Biaxial strain in the (100) plane as a handle on the volume per atom of ZnCoPt2O4 (P2/m)

At which biaxial strain in the (100) plane does the volume per atom of ZnCoPt2O4 (P2/m) come to 10.59 Å³, within 0.02 Å³? Calculations with PET-MAD-S 1.6 in UPET 0.3.1 answer this. The settings that can be run are -3, -2, -1 and 0 %, and nothing in between.

A first calculation at 0 % yields 10.70 Å³. So far the result is too high, and it is known that stretching a crystal usually gives it more volume. The search therefore continues with -2 % and obtains 10.46 Å³. Drawing a straight line through the last two results gives an estimate of about -0.9 %. We run at -1 %, the nearest available setting, and get 10.58 Å³. Since this is within the tolerance, no further runs are needed. In total the search took three runs.